This workflow looks for the biaxial strain in the (001) plane that brings the mean nearest-neighbour distance of LuTa2InO8 (P2) to 1.9617 Å, allowing a deviation of 0.0010 Å, and answers the question with r2SCAN calculations in the unnamed plane-wave code. Calculations are limited to a fixed set of settings, namely -1.5, 0, +1.5 and +3 %.

The first run, at +1.5 %, gives 1.9684 Å. The latest result is too high. The next setting is taken from the side indicated by the fact that stretching a crystal usually moves its atoms apart, so the search proceeds to 0 %, where the value is 1.9636 Å. Continuing in the same direction, which proved correct but insufficient, the run at -1.5 % yields 1.9583 Å. The search ends without a setting that satisfies the tolerance. Its best result comes from 0 %, at 1.9636 Å. Since the target of 1.9617 Å falls between the values for the adjacent settings -1.5 % and 0 %, a linear estimate between them puts the matching setting near -0.5 %.